This search uses SevenNet-l3i5 in SevenNet to find out at which biaxial strain in the (001) plane the volume per atom of Li2O (antifluorite) comes to 8.57 Å³, within 0.03 Å³. The available settings are limited to 0, +1.2, +2.4 and +3.6 %.

First up is 0 %, giving 8.39 Å³.

The value so far is too low. Since stretching a crystal usually gives it more volume, the next run uses +1.2 %, which gives 8.57 Å³.

This is close enough to 8.57 Å³, and the search ends.